We look for the pressure that brings the lattice parameter b of SrCuPbO3 (Imm2) to 3.8955 Å, allowing a deviation of 0.0050 Å. The runs are PBE+D3 calculations carried out in CP2K 2026.2. Here the available settings are 0, 2.5, 5 and 10 GPa, and results exist for no others.

The first run, at 0 GPa, gives 3.9892 Å. The result up to now is too high. It is known that pressure usually shortens the lattice parameters, so the setting should be changed in that sense, and we therefore try 5 GPa, obtaining 3.9373 Å.

The linear estimate from the last two runs is about 9.0 GPa, so the next run is at the nearest available setting, 10 GPa. It gives 3.8986 Å. This is within the tolerance, so the search ends here after three runs.